**Tuning the band gap of Ba2ZnN2 (I4/mmm) by biaxial strain in the (100) plane**

Ba2ZnN2 (I4/mmm), band gap. Want 1.80 eV, within 0.01 eV. Will scan biaxial strain in the (100) plane. PBE0@PBE calculations in GPAW. Structures were relaxed beforehand with a different method, PBEsol. The available settings are -3, -2, -1 and 0 %. Nothing in between can be run.

Started at −2 %. Result: 1.71 eV.

Under the target. A second setting is needed, −3 %. Result is 1.60 eV.

From a straight line through the last two results: about −1.2 %. Nearest setting, −1 %, gives 1.80 eV.

This is within the tolerance of the target. The search ends.